Search over 12 crystals with the half-Heusler structure that contain bismuth for a lattice parameter a of 6.44 Å, to within 0.02 Å. Calculations: r2SCAN in the unnamed code, one crystal at a time.

Candidates with their known mean atomic mass:

\begin{tabular}{lr}
\hline
candidate & mean atomic mass (u) \\
\hline
HfRhBi & 163.5 \\
LuPtBi & 193.0 \\
MgCuBi & 98.9 \\
DyPtBi & 188.9 \\
YPtBi & 164.3 \\
LaNiBi & 135.5 \\
LaPtBi & 181.0 \\
ZrCoBi & 119.7 \\
VFeBi & 105.3 \\
LiMgBi & 80.1 \\
YPdBi & 134.8 \\
YNiBi & 118.9 \\
\hline
\end{tabular}

Within crystals with the half-Heusler structure that contain bismuth, earlier results suggest that a higher mean atomic mass mostly means a larger lattice parameter a. Candidates picked with that in mind.

1. Started with MgCuBi. Its lattice parameter a comes out at 6.36 Å.
2. That is below the target. Moved to a higher mean atomic mass with VFeBi, at 105.3 u. Result: 5.89 Å.
3. VFeBi breaks the rule of thumb, moving away from the target. So the mean atomic mass does not settle the matter by itself. Carrying on. Result below target. Next candidate LaPtBi, whose mean atomic mass of 181.0 u is higher. It gives 6.94 Å.
4. A straight line through the last two results puts the target at a mean atomic mass of about 145.0 u. Nearest of those left is LaNiBi, at 135.5 u, and it gives 6.71 Å.
5. Result above target. Next candidate YNiBi, whose mean atomic mass of 118.9 u is lower. It gives 6.45 Å.

This is the crystal sought (target 6.44 Å). Search stopped after five runs.